The question is at which biaxial strain in the (111) plane the Poisson's ratio of SrTe (rock salt) reaches 0.2400, within 0.0008. I answered it with PBEsol calculations in Quantum ESPRESSO 7.5. We can only run at 0, +1.2, +2.4 and +3.6 %, which means the closest match among those is the best we can report.

I started at 0 % and got 0.2455. That first value was too high, and because it came from the setting at the edge of the range, there's just one direction left to try. +2.4 % came next and gave 0.2341. A straight-line fit to the last two runs points to about +1.2 %. The nearest setting is +1.2 %, with a result of 0.2396. That sits within the tolerance of the target, so no further runs are needed. Total: three runs.